Which biaxial strain in the (100) plane gives HfSeS (P2/m) a maximum zone-centre phonon frequency without LO shift of 305.5 cm⁻¹, within 0.6 cm⁻¹? Runs with PBE+D3(BJ) in VASP 6.6.1 settle it. Calculations are limited to the settings 0, +0.75, +1.5 and +2.25 %.

We start at +2.25 % and obtain 301.7 cm⁻¹. The first run used an end setting of the range and its result was too low, so only settings on one side remain. The next is +1.5 %, which gives 304.4 cm⁻¹. The step was in the right direction but fell short. Continuing to 0 % gives 310.4 cm⁻¹. Since the runs at 0 % and +1.5 % bracket the target, we try +0.75 % in between and get 307.4 cm⁻¹. Result: no suitable setting. The target 305.5 cm⁻¹ falls between the results of the adjacent settings +0.75 % and +1.5 %, both outside the tolerance. Best is +1.5 %, with 304.4 cm⁻¹, and a linear estimate gives about +1.22 %.